Surface energy of MgS (wurtzite) as a function of thickness of a film with (10-10) faces, and where it meets the target

For MgS (wurtzite), the aim is to find the thickness of a film with (10-10) faces at which the surface energy becomes 0.649 J/m², within 0.006 J/m². This was done with LDA, using GPAW 26.7.0. I should say that runs are possible at 3.5, 7, 10.5 and 13.9 Å and at nothing in between.

Starting at 13.9 Å, the result was 0.674 J/m². The first run was at one end of the available settings, and its result came out too high. That leaves only the settings on one side, so the next run used 7 Å, which gives 0.651 J/m². This result is close enough to 0.649 J/m², so no further runs are needed. The search took two runs in total.